This search covers 11 crystals of four elements. The target is a formation energy of -0.662 eV/atom, within 0.100 eV/atom, calculated with PBEsol in VASP for one candidate at a time. The volume per atom of every candidate is known from previous calculations and is tabulated as follows.

\begin{tabular}{lrr}
\hline
candidate & structure & volume per atom (Å³) \\
\hline
KPdS6I & P312 & 26.7 \\
LuGa2BiO6 & P-3m1 & 12.5 \\
Nb4Al2CN & P-3m1 & 14.1 \\
Al2GaPN4 & I-42m & 11.0 \\
KLaHf2O6 & Pmm2 & 13.6 \\
Hg2GeSnP4 & I-4 & 23.6 \\
HfMoSiC & R3m & 14.0 \\
LuYTa2O8 & C2 & 11.9 \\
AlAg12SiSb2 & Fmm2 & 17.4 \\
HfTaWC3 & I4mm & 11.0 \\
Sr2ZrHfO6 & P4mm & 14.0 \\
\hline
\end{tabular}

Earlier results for crystals of four elements show that those with a larger volume per atom mostly have a higher formation energy. This guides the choice of candidates.

The search begins with LuYTa2O8. Its formation energy is calculated as -3.340 eV/atom. As the value is below the target, Hg2GeSnP4 is tried next, having a larger volume per atom (23.6 Å³). It yields 0.015 eV/atom. Since the result is too high, AlAg12SiSb2 is chosen next for its smaller volume per atom of 17.4 Å³. The result is 0.024 eV/atom. The result for AlAg12SiSb2 does not follow the rule of thumb and lies further from the target. Factors other than the volume per atom must matter, so the search is continued. Since the result is too high, Nb4Al2CN is chosen next for its smaller volume per atom of 14.1 Å³. The result is -0.716 eV/atom. With the target at -0.662 eV/atom, this result is close enough, and the search concludes with this crystal.